The task was to find a crystal with a density of 6.91 g/cm³, within 0.20 g/cm³, among 12 crystals of space group Fm-3m. Calculations used PBE in the unnamed code, one crystal after another. The table below lists the known mean atomic mass of each candidate.

| candidate | mean atomic mass (u) |
|---|---|
| Na3SbF6 | 30 |
| HfMoTe6 | 130 |
| Ba8H | 122 |
| RbAl3 | 42 |
| Bi3F | 161 |
| ZnPb6F | 166 |
| Sc3Cu | 50 |
| CaB3 | 18 |
| Si3B4 | 18 |
| AlNi3 | 51 |
| GaSb3 | 109 |
| NiSi3 | 36 |

Earlier results for crystals of space group Fm-3m showed a pattern. Those with a higher mean atomic mass mostly had a higher density. This guided the choice. The search began with HfMoTe6, which gave 5.27 g/cm³. The value fell short, so we moved to a higher mean atomic mass. ZnPb6F, at 166 u, gave 7.10 g/cm³. That result lay within the tolerance. This was the crystal looked for, found after two runs.